## Searching crystals that contain gallium for a given effective electron mass

The task is to find, among 9 crystals that contain gallium, a crystal whose effective electron mass is 0.080 mₑ to within 0.020 mₑ. I run PBEsol calculations in Quantum ESPRESSO for one candidate after another.

I start from the minimum direct gap of each candidate, known from earlier calculations:

| candidate | structure | minimum direct gap (eV) |
|---|---|---|
| Mg2Al3GaO8 | R-3m | 4.527 |
| GaCuW2O8 | C2/c | 0.857 |
| YGaInN3 | Cm | 1.824 |
| Al3Ga3As4P2 | Cm | 1.065 |
| Ga2HgPb2O6 | R-3m | 1.333 |
| AlGa2BN4 | P-42m | 2.880 |
| LaGaO3 | R-3c | 3.850 |
| AlGa6As5P2 | R3m | 0.749 |
| GaInS3 | R32 | 0.593 |

Earlier results on crystals that contain gallium link a larger minimum direct gap to a larger effective electron mass in most cases, and I rely on that when picking candidates.

First I calculate Ga2HgPb2O6, which gives 0.346 mₑ. Too high, so the next candidate should have a smaller minimum direct gap. I pick AlGa6As5P2, with 0.749 eV, which gives 0.062 mₑ. This is the crystal I was looking for, so the search ends here.